### Reaching a set band gap in Li4NCl (R-3m) by changing the biaxial strain in the (0001) plane

For Li4NCl (R-3m), which biaxial strain in the (0001) plane brings the band gap to 4.121 eV, within 0.010 eV? We calculate it with GLLB-SC, using GPAW 26.7.0. Structure relaxation was done first, with PBEsol, and the values here build on those structures. The available runs are at -3, -2, -1 and 0 % only.

The first calculation is at -2 %, and it gives 4.053 eV. Too low, and with a single point the direction is unclear. A second run at 0 % gives 4.189 eV. A linear estimate through the last two runs points to about -1.0 %. We run the nearest setting, -1 %, and obtain 4.127 eV. That lands within the tolerance around the target 4.121 eV, and we stop.